## Finding a crystal with a target band gap among crystals that contain zinc

We search 10 crystals that contain zinc for a band gap of 1.799 eV, allowing 0.100 eV. The band gap of each candidate is computed separately with r2SCAN+D3(BJ)+SOC in the unnamed code.

For every candidate, the mean atomic mass is known beforehand and given below.

| candidate | structure | mean atomic mass (u) |
|---|---|---|
| ZnBeGe2N4 | I-4 | 34.46 |
| MgZnTeSe | Cc | 74.06 |
| Zn3CdTe2Se2 | P3m1 | 90.21 |
| ZnSe | zinc blende | 72.18 |
| ZnTe | zinc blende | 96.49 |
| MgZn3Te2Se2 | P3m1 | 79.20 |
| ZnS | zinc blende | 48.72 |
| ZnO | zinc blende | 40.69 |
| Zn3HgTe2Se2 | P3m1 | 101.23 |
| Zn2TeSe | I-42d | 84.33 |

The choice is guided by earlier results for crystals that contain zinc: where the mean atomic mass is higher, the band gap is mostly smaller.

1. The first result, for MgZn3Te2Se2, is 0.749 eV.
2. The result falls short of the target. We move to a lower mean atomic mass and take ZnS (48.72 u), which yields 2.755 eV.
3. The result exceeds the target. We move to a higher mean atomic mass and take ZnSe (72.18 u), which yields 1.818 eV.

With this, the crystal that was looked for is found.